Strain along [001] under uniaxial stress and the density of ZrTiPb2O6 (Pmm2)

This section records a search for the strain along [001] under uniaxial stress at which the density of ZrTiPb2O6 (Pmm2) equals 7.60 g/cm³ to within 0.01 g/cm³. All runs used PBE in VASP 6.6.1. My runs can be set up at -2, -1, 0, +1 and +2 % and nowhere else.

At 0 %, the first run gives 7.52 g/cm³. The current value is too low. From physics, stretching a crystal usually lowers its density. The next setting is therefore -1 %, and there the value is 7.56 g/cm³. Drawing a straight line through the last two points puts the target at about -2.0 %. At -2 %, the closest available setting, the result is 7.60 g/cm³. I accepted this value, since it lies within the tolerance, and made no further runs.